I wanted to find, among 13 crystals that contain mercury, one with a band gap of 2.58 eV give or take 0.08 eV. Each candidate was calculated in turn with HSE06@PBE in GPAW 26.7.0. I took the crystal structures from an earlier relaxation with PBEsol and did not relax them again.

The table below gives the known mean atomic mass of each candidate.

```
candidate     structure  mean atomic mass (u)
AlGaHgS4             P2                 60.79
ZnBeHgTe3          P3m1                109.63
K4HgAs2            R-3m                 72.40
KYHg2Cl8             Cm                 67.73
CdHgPBr            Pmm2                105.97
In2HgSe4           Aem2                106.59
Ca2Ga2HgO6         R-3m                 46.93
Mg2HgSe3           Imm2                 81.02
MgZn3Hg2S6           Cm                 67.83
Mg2Hg2SeS3         P3m1                 78.12
Li2HgI4           P-42m                103.15
Cd3HgS4            P3m1                 83.26
ZnCdHg10Te12         P1                154.79
```

In earlier results for crystals that contain mercury, the ones with a higher mean atomic mass mostly had a smaller band gap, which is what I used here.

The first candidate is KYHg2Cl8, and its band gap comes out as 3.30 eV.

This is too high, so a crystal with a higher mean atomic mass is next: Li2HgI4, with 103.15 u. It gives 2.55 eV.

That matches 2.58 eV, so this is the crystal I was after, found in two runs.